# Searching crystals that contain ruthenium for a given quasiparticle mass enhancement

Take 11 crystals that contain ruthenium. We're looking for a quasiparticle mass enhancement of 1.084, to within 0.007. We compute one candidate at a time, with PBEsol+DMFT in w2dynamics. Before these runs, the structures had already been relaxed, using r2SCAN. The DMFT results are for the paramagnetic state at 600 K.

The table below shows the maximum instantaneous d-shell moment for each candidate. We have these from earlier calculations.

| candidate | structure | max. instantaneous moment of a d shell (μB) |
|---|---|---|
| RuSiO4 | Cmmm | 1.741 |
| ZrHfRuN3 | P3m1 | 1.293 |
| Al3CuRu2 | P4/mmm | 1.355 |
| Al2Ru | Cmcm | 1.386 |
| Al2CuRu | Cmme | 1.389 |
| IrRu | R-3m | 1.587 |
| Al2CuRu | P4/mmm | 1.345 |
| TiRu | CsCl type | 1.555 |
| Al5CoRu4 | P4/mmm | 1.399 |
| RuSe2 | rutile | 1.466 |
| InRuPb | Imma | 1.467 |

We look at earlier results for crystals that contain ruthenium. Those with a larger maximum instantaneous d-shell moment mostly show a larger quasiparticle mass enhancement. So we choose with that in mind.

First candidate: Al2Ru. Result: 1.121. Above target. Next is Al3CuRu2, whose maximum instantaneous d-shell moment is smaller, at 1.355 μB. We get 1.082. That matches 1.084. This is the one. It took two runs.